**Selection from films that contain tin by surface energy**

One candidate at a time, the surface energy of 9 films that contain tin is calculated with PBEsol in GPAW until one comes to 1.67 J/m², within 0.05 J/m². Candidates and their mean nearest-neighbour distance, from prior calculations:

| candidate | crystal structure | film | mean nearest-neighbour distance (Å) |
|---|---|---|---|
| Sn2SeS3(110) | Imm2 | 15.7 Å | 2.562 |
| Cs2SnI6(111) | Fm-3m | 13.3 Å | 3.113 |
| LiCdSn(11-20) | P6_3/mmc | 7.2 Å | 2.909 |
| Al3Sn(100) | I4/mmm | 8.5 Å | 2.894 |
| Cd2SnO4(010) | Pbam | 14.9 Å | 2.106 |
| Fe3Sn(110) | Fm-3m | 4.2 Å | 2.467 |
| SnPbTe2(110) | P4/mmm | 9.5 Å | 3.075 |
| CdSnO3(0001) | R-3 | 5.0 Å | 2.076 |
| Si2GeSnC2(100) | Imm2 | 6.2 Å | 1.994 |

The choice follows a trend seen in earlier results for films that contain tin: where the mean nearest-neighbour distance is larger, the surface energy is mostly lower.

1. First calculated: Sn2SeS3(110), at 0.36 J/m².
2. The result falls short of the target. Next is a crystal with a smaller mean nearest-neighbour distance, Si2GeSnC2(100) (1.994 Å), which gives 1.68 J/m².

This crystal meets the criterion, so no further candidates are checked.